Among 15 films with (0001) faces, one is sought whose ionisation energy is 4.73 eV, within 0.20 eV. Each candidate is calculated in turn, using r2SCAN in VASP.

For each candidate, the band gap is already known from earlier calculations. The following table gives these values.

| candidate | crystal structure | film | band gap (eV) |
|---|---|---|---|
| LaOF(0001) | R-3m | 6.7 Å | 4.699 |
| B6P(0001) | R-3m | 7.9 Å | 1.465 |
| LaCl3(0001) | P6_3/m | 8.7 Å | 4.328 |
| BaMo3Te3(0001) | P6_3/m | 4.6 Å | 1.131 |
| Pr2O3(0001) | P-3m1 | 5.9 Å | 0.501 |
| Na3Bi(0001) | P6_3/mmc | 14.4 Å | 0.473 |
| C(0001) | P6_3/mmc | 4.1 Å, H-capped | 3.437 |
| GeO2(0001) | P3_221 | 11.4 Å | 4.236 |
| GaP(0001) | R-3m | 6.4 Å | 2.145 |
| Ge(0001) | P6_3/mmc | 9.9 Å, H-capped | 0.520 |
| Si3N4(0001) | P6_3/m | 4.4 Å | 1.653 |
| Sn(0001) | P6_3/mmc | 15.1 Å, H-capped | 0.167 |
| Si2Ge2H(0001) | – | 13 Å, H-capped, H at the surface | 0.932 |
| BeF2(0001) | P3_121 | 10.6 Å | 7.958 |
| Si2Ge2Br(0001) | – | 13 Å, H-capped, Br at the surface | 0.668 |

Earlier results for films with (0001) faces show that those with a larger band gap mostly have a higher ionisation energy. This guides the choice.

Pr2O3(0001) is the first candidate. Its ionisation energy is 3.76 eV. This falls short of the target. The next crystal, Si3N4(0001), has a larger band gap of 1.653 eV. Its result is 6.00 eV. By a linear estimate, the target needs a band gap of about 1.000 eV. Among the remaining crystals, Si2Ge2H(0001) is closest (0.932 eV). It gives 4.49 eV. A linear estimate from the last two results places the target near a band gap of 1.047 eV. The closest remaining candidate is BaMo3Te3(0001) (1.131 eV). It gives 4.80 eV. This is the crystal that was looked for. The search ends here.